The goal is a density of 2.264 g/cm³ for Li2S (antifluorite), within 0.060 g/cm³. We change the share of S replaced by Se and calculate the density with MACE-MPA-0, using MACE. You can run the calculation at 0, 25, 50, 75 and 100 %, but at no other setting.

At 0 %, the first run gives 1.622 g/cm³. The result of the first run, at an end setting, is too low. This leaves settings on one side only. So 50 % is the next choice. It gives 2.255 g/cm³. That meets the target of 2.264 g/cm³. No more runs are needed.